For Te (Pm-3m), we look for the thickness of a film with (001) faces at which the mean nearest-neighbour distance comes to 3.1389 Å, within 0.0040 Å. Each run is a calculation with PBE in GPAW. Calculations are available only at the following settings: 9.6, 12.8, 16 and 19.2 Å.

The search begins at 12.8 Å, where the result is 3.1068 Å.

This lies below the target. To learn which way the value moves, we add a run at 19.2 Å, and it gives 3.1374 Å.

The result lies within the tolerance, so no further runs are needed.